The question was at which strain along [001] under uniaxial stress the density of HfO2 (P4_2/nmc) reached 10.77 g/cm³, within 0.02 g/cm³. It was answered with PBEsol calculations in CP2K. Runs were available for -1.5, 0, +1.5 and +3 %, and only for these.

The run at 0 % came first and yielded 10.89 g/cm³. The result up to this point was too high, and stretching a crystal usually lowers its density. The search accordingly moved to +1.5 %, where the value was 10.77 g/cm³. With this the target of 10.77 g/cm³ was met within the tolerance, and the search stopped.